The maximum zone-centre phonon frequency without LO shift of crystals of three elements and the search for a target value

Among 13 crystals of three elements, we looked for a maximum zone-centre phonon frequency without LO shift of 287 cm⁻¹, within 20 cm⁻¹. The maximum zone-centre phonon frequency without LO shift was computed with PBE in SIESTA for one candidate at a time.

The candidates and their volume per atom, taken from earlier calculations, are given below.

```json
[
  {"candidate": "GeSnS2", "structure": "R-3m", "volume per atom (Å³)": 22.791},
  {"candidate": "Ti6ZnSn", "structure": "P-6m2", "volume per atom (Å³)": 17.256},
  {"candidate": "BaTiO3", "structure": "P4mm", "volume per atom (Å³)": 13.372},
  {"candidate": "MnHgSi", "structure": "half-Heusler", "volume per atom (Å³)": 20.359},
  {"candidate": "ZnSiN2", "structure": "R3m", "volume per atom (Å³)": 10.831},
  {"candidate": "Co2IrSi6", "structure": "I4/mmm", "volume per atom (Å³)": 13.860},
  {"candidate": "TiSnSe4", "structure": "Imma", "volume per atom (Å³)": 26.356},
  {"candidate": "NbAl2Ni", "structure": "I4/mmm", "volume per atom (Å³)": 14.619},
  {"candidate": "HfWS8", "structure": "P422", "volume per atom (Å³)": 19.377},
  {"candidate": "Al2SbP", "structure": "R3m", "volume per atom (Å³)": 25.634},
  {"candidate": "GaCuO2", "structure": "P6_3/mmc", "volume per atom (Å³)": 11.436},
  {"candidate": "Ta2VN3", "structure": "P-6m2", "volume per atom (Å³)": 10.293},
  {"candidate": "Ca2AsH", "structure": "P4/mmm", "volume per atom (Å³)": 22.352}
]
```

Among crystals of three elements, a larger volume per atom mostly goes with a lower maximum zone-centre phonon frequency without LO shift, according to earlier results. This trend guided the search.

The first calculation, for BaTiO3, gives 559 cm⁻¹.

The value is too high. The next candidate, HfWS8, has a larger volume per atom of 19.377 Å³ and gives 374 cm⁻¹.

The linear estimate for the volume per atom is 22.201 Å³. Among those left, Ca2AsH is closest, at 22.352 Å³. Its value is 794 cm⁻¹.

With Ca2AsH, the value moved away from the target. The volume per atom is therefore not all that matters, and we continued the search. To lower the result, we chose TiSnSe4, whose volume per atom is larger (26.356 Å³). This gives 275 cm⁻¹.

The target is met by TiSnSe4, at 275 cm⁻¹.